Tuning the volume per atom of Mg2ZnO3 (Pmmm) by pressure

The pressure is varied until the calculated volume per atom of Mg2ZnO3 (Pmmm) comes within 0.02 Å³ of 9.23 Å³. All runs use PBEsol in VASP. The setting can take only the values 0, 1.5, 3, 4.5 and 6 GPa, and no others are available for calculation.

The search begins at 0 GPa, where the result is 9.48 Å³. At this stage the result was too high. It is known that pressure lowers the volume per atom. Accordingly, the search moved to 1.5 GPa, where the calculated value was 9.40 Å³. A straight line through the last two runs reaches the target at about 4.7 GPa. The nearest available setting, 4.5 GPa, gives 9.24 Å³. The result 9.24 Å³ at 4.5 GPa meets the target, and the search ends after three runs.

In order of execution, the runs were as follows.

```
pressure (GPa)  volume per atom (Å³)
0                               9.48
1.5                             9.40
4.5                             9.24
```